Which of 13 crystals of three elements has a bulk modulus of 161.7 GPa, within 7.0 GPa? To answer this, the bulk modulus was calculated for one candidate at a time with PET-OMat-S in UPET 0.3.1.

The volume per atom of each candidate, known from earlier calculations, is listed in the following table.

| candidate | volume per atom (Å³) |
|---|---|
| V3CrO8 (C2/m) | 10.288 |
| TaNbNi6 (P4/mmm) | 12.451 |
| AlFe2Sn (R-3m) | 13.550 |
| Ga5C3N (P6_3mc) | 12.538 |
| MnFeB8 (P2/m) | 7.199 |
| Cu2PI (R-3m) | 18.296 |
| Si2GeC3 (I-4m2) | 11.021 |
| Si2Ge3Sn (I-4m2) | 24.382 |
| PdPt2Si (P2_1/m) | 16.459 |
| Ni2PtSi4 (R-3m) | 13.892 |
| SnSiO4 (C222_1) | 17.355 |
| AlFe2Co3 (P4/mmm) | 11.583 |
| LaMgTl (P-62m) | 28.892 |

Earlier results for crystals of three elements show that those with a larger volume per atom mostly have a lower bulk modulus. This trend guided the choice of candidates. The search opens with AlFe2Co3, whose bulk modulus comes out at 170.4 GPa. As the value is above the target, TaNbNi6 is chosen next for its larger volume per atom of 12.451 Å³, and it gives 209.1 GPa. With TaNbNi6, the result departs from the target instead of approaching it, so the volume per atom cannot be the only factor. As the value is above the target, PdPt2Si is chosen next for its larger volume per atom of 16.459 Å³, and it gives 149.3 GPa. Since the value falls short, a candidate with a smaller volume per atom comes next. That is Ni2PtSi4 (13.892 Å³), which gives 160.2 GPa. This crystal is therefore the one sought, and the search ends here.